Selecting from crystals of three elements by density

The task is to find, among 13 crystals of three elements, one whose density equals 4.35 g/cm³ within 0.10 g/cm³. Calculations with SevenNet-l3i5 in SevenNet 0.13.0 are done one candidate at a time. The table gives the mean atomic mass of each candidate. These values are known in advance.

| candidate | structure | mean atomic mass (u) |
|---|---|---|
| Ti7NiSi8 | Pm | 38.65 |
| NaNbO3 | cubic perovskite | 32.78 |
| Sc3GaO6 | R-3 | 30.06 |
| Cs4TlF5 | C2/m | 83.10 |
| LaNbO4 | I4_1/a | 49.30 |
| Al2Co3Ni | Amm2 | 48.24 |
| CuAuSn2 | P-3m1 | 124.48 |
| ZrSnO3 | cubic perovskite | 51.59 |
| ScBiO3 | Pnma | 60.39 |
| ZnHgF3 | R-3c | 64.59 |
| GeSnO4 | P2_1/c | 42.56 |
| B3SbP2 | Cmc2_1 | 36.02 |
| Zr4C3N | Pm-3m | 51.87 |

We draw on earlier results for crystals of three elements. In these, a higher mean atomic mass usually comes with a higher density. The search is guided accordingly.

The starting candidate is ZnHgF3. The value obtained is 7.73 g/cm³.

This is too high. The next candidate should have a lower mean atomic mass. We take Sc3GaO6, with a mean atomic mass of 30.06 u. It gives 4.16 g/cm³.

The last two results define a straight line. It reaches the target at a mean atomic mass of about 31.90 u. Among those left, NaNbO3 is closest, at 32.78 u, and gives 4.22 g/cm³.

The result lies below the target. We therefore turn to a crystal with a higher mean atomic mass: B3SbP2, at 36.02 u. Its value is 4.38 g/cm³.

With this result the target is met. The search ends here.